For Ta2O5 (Pmmn), we search for the biaxial strain in the (001) plane that gives a minimum direct gap of 2.874 eV, within 0.020 eV, using PBE as implemented in VASP. We compute this quantity only at -1, -0.5, 0, +0.5 and +1 %.

We start at 0 % and obtain 2.937 eV.

A second run at -0.5 % gives 3.013 eV. It is needed because the first value is too high and one run does not show which way to move.

Drawing a straight line through the two latest results places the target at about +0.41 %. At the nearest setting, +0.5 %, we find 2.874 eV.

This run satisfies the tolerance and completes the search.